At what biaxial strain in the (111) plane does the maximum atomic spin moment of Fe3RhN (Pm-3m) reach 1.97 μB, within 0.01 μB? Calculations with LDA in Quantum ESPRESSO are used to answer this. Calculations are available only at -1.6, -0.8, 0, +0.8 and +1.6 %.

A first calculation at −0.8 % gives 1.78 μB. This is too low, and one run does not show in which direction to go, so a second run is made at −1.6 %. It gives 1.72 μB. From a linear estimate through the last two points, the target lies at about +1.73 %. The run at the nearest available setting, +1.6 %, gives 1.96 μB. The result lies within the tolerance, so the search stops here.